The question is which of 8 crystals that contain phosphorus reaches a minimum direct gap of 1.343 eV to within 0.060 eV. Candidates are calculated one after another with rSCAN in VASP. No relaxation was performed at this stage. The structures had already been relaxed with PBE. Below is the known mean atomic mass of every candidate.

| candidate | mean atomic mass (u) |
|---|---|
| GaP (R-3m) | 50 |
| ScAlP2 (R3m) | 33 |
| Li2PtP2O7 (Imma) | 32 |
| Al5As2P3 (R3m) | 38 |
| AlGa4As4P (Cm) | 64 |
| AlIn4AsP4 (Imm2) | 69 |
| Na5SrCaP3 (I-4m2) | 34 |
| Al3PN2 (Cmc2_1) | 23 |

For crystals that contain phosphorus, previous results show that the minimum direct gap is mostly smaller where the mean atomic mass is higher. The next candidate is chosen with this in mind.

Candidate 1: Na5SrCaP3. Result: 1.238 eV.

Below target. Next: Li2PtP2O7, lower mean atomic mass (32 u). Result: 1.359 eV.

The search stops at Li2PtP2O7, whose result of 1.359 eV meets the target. Total: two runs.